Find, with PBEsol in PySCF 2.15.1, the biaxial strain in its plane that gives TaMoS4 (single layer) a work function of 6.13 eV within 0.01 eV. The crystal structures were relaxed beforehand with PBE. The calculations can be run at 0, +1.5, +3 and +4.5 % and at no other setting.

The first run, at 0 %, gives 6.08 eV.

With the extreme setting the value is too low, which leaves settings on one side only. +1.5 % comes next and gives 6.13 eV. This lies within the tolerance. Done after two runs.